### On the pressure required for a given minimum direct gap of ZnTe (zinc blende)

The question considered here is which pressure gives ZnTe (zinc blende) a minimum direct gap of 1.115 eV, to within 0.020 eV. It is answered with PBE calculations carried out in Quantum ESPRESSO. The set of settings at which calculations were possible is limited to 0, 1, 2 and 4 GPa.

Calculated at 1 GPa, the value is 1.203 eV. The result exceeds the target, but one run alone does not show which way to move. A second run at 4 GPa gives 1.458 eV. A straight line through the preceding two runs meets the target at approximately 0.0 GPa. Since 0 GPa is the nearest setting available, the calculation is made there, giving 1.105 eV. With this result inside the tolerance, the search is complete after three runs.